## The biaxial strain in the (010) plane at which Mg5ZnO6 (C2/m) reaches a target volume per atom

This section records a search for the biaxial strain in the (010) plane that brings the volume per atom of Mg5ZnO6 (C2/m) to 9.85 Å³, with a tolerance of 0.02 Å³. All runs use SevenNet-l3i5 in SevenNet. Calculations are available only at the following settings: -1.5, -0.75, 0, +0.75 and +1.5 %.

The first run, at 0 %, gives 9.73 Å³.

Because stretching a crystal usually gives it more volume, a value that is too low points the search towards +1.5 %, where the result is 9.94 Å³.

A straight line through the last two runs reaches the target at about +0.86 %. The nearest available setting is +0.75 %, which gives 9.84 Å³.

This is within the tolerance, and the search ends after three runs.